We look for the pressure at which GeTeO4 (Cmmm) has a lattice parameter b of 6.6109 Å, within 0.0100 Å. All runs use PBEsol in VASP 6.6.1. Only the settings 0, 5, 10, 15 and 20 GPa are available for runs.

The first result, at 20 GPa, is 6.5690 Å. It is known that pressure usually shortens the lattice parameters. With the value too low, the next setting is 15 GPa, and it gives 6.6175 Å. This is within tolerance of the target, so the search ends.